### Searching among crystals that contain tantalum for a target density

The task is to find, among 13 crystals that contain tantalum, a crystal with a density of 6.586 g/cm³, within 0.200 g/cm³. Candidates are calculated one after another with MACE-MPA-0 in MACE. The candidates and their known mean atomic mass are as follows.

```json
[
  {"candidate": "LaYTaNbO8 (C2)", "mean atomic mass (u)": 52.47},
  {"candidate": "HfTiTaN3 (P3m1)", "mean atomic mass (u)": 74.89},
  {"candidate": "SrNdTaZnO6 (F-43m)", "mean atomic mass (u)": 57.42},
  {"candidate": "Ba4TaNbAl2O12 (I4/mmm)", "mean atomic mass (u)": 53.46},
  {"candidate": "LaTiTaO6 (P312)", "mean atomic mass (u)": 51.52},
  {"candidate": "TaSiGe (Cm)", "mean atomic mass (u)": 93.89},
  {"candidate": "TaNb2W3C5 (Cm)", "mean atomic mass (u)": 88.94},
  {"candidate": "TaAgO3 (Fd-3m)", "mean atomic mass (u)": 67.36},
  {"candidate": "HfTiTa2O8 (C222)", "mean atomic mass (u)": 59.69},
  {"candidate": "MgTaZnRe (F-43m)", "mean atomic mass (u)": 114.21},
  {"candidate": "Ba2TaRuO6 (P4/mmm)", "mean atomic mass (u)": 65.27},
  {"candidate": "Sc3TaO7 (C222_1)", "mean atomic mass (u)": 38.89},
  {"candidate": "HfTa3Se8 (Pmmm)", "mean atomic mass (u)": 112.76}
]
```

The choice is guided by earlier results for crystals that contain tantalum, which show that those with a higher mean atomic mass mostly have a higher density.

Starting with HfTa3Se8, the density is found to be 7.706 g/cm³.

The result exceeds the target. The next candidate therefore has a lower mean atomic mass: TaSiGe (93.89 u), which gives 10.008 g/cm³.

The calculation for TaSiGe does not follow the rule of thumb, since it moved away from the target. The mean atomic mass alone is therefore not decisive, and the search continues. Since the value lies above the target, HfTiTa2O8 follows, with its lower mean atomic mass of 59.69 u. It yields 7.585 g/cm³.

A straight line through the last two results puts the target at a mean atomic mass of about 45.59 u. Of the remaining candidates, LaTiTaO6 comes nearest (51.52 u), and it gives 6.202 g/cm³.

The last two results indicate, by a linear estimate, a mean atomic mass of roughly 53.79 u. Among those left, Ba4TaNbAl2O12 with 53.46 u is nearest, and its result is 6.623 g/cm³.

With this value the target of 6.586 g/cm³ is met within the tolerance, and this crystal is taken as the one sought.